## Target minimum direct gap of Al4SbAs3 (Cm) and the corresponding biaxial strain in the (010) plane

A minimum direct gap of 1.70 eV, within 0.01 eV, was sought for Al4SbAs3 (Cm) by varying the biaxial strain in the (010) plane. All runs were performed with HSE06@PBE in GPAW. Prior to these calculations, the structures were relaxed with PBE. Results can be obtained at -0.5, 0, +0.5 and +1 %, and at no other settings.

The search was begun at 0 %, where 1.64 eV was obtained.

As the value was too low and the direction of change was not yet known, a second run was made at +0.5 %. It gave 1.57 eV.

According to a straight line through the two latest results, the target lies at about −0.43 %. At −0.5 %, the nearest possible setting, 1.71 eV was obtained.

The value agrees with the target of 1.70 eV within the tolerance, and the search was therefore stopped after three runs.